We want to know at which biaxial strain in the (001) plane the band gap of Al2InN3 (Cmc2_1) comes to 3.635 eV, allowing 0.020 eV either way. GLLB-SC calculations in GPAW 26.7.0 will tell us. The atomic positions and cell shapes were relaxed with r2SCAN first. Keep in mind that runs exist for -2, -1, 0, +1 and +2 % only.

At −1 %, the first calculation gives 3.940 eV. We are above the target. To find out which direction helps, we run at +1 % as well, which gives 3.646 eV. We are within the tolerance now, so the search stops here after two runs.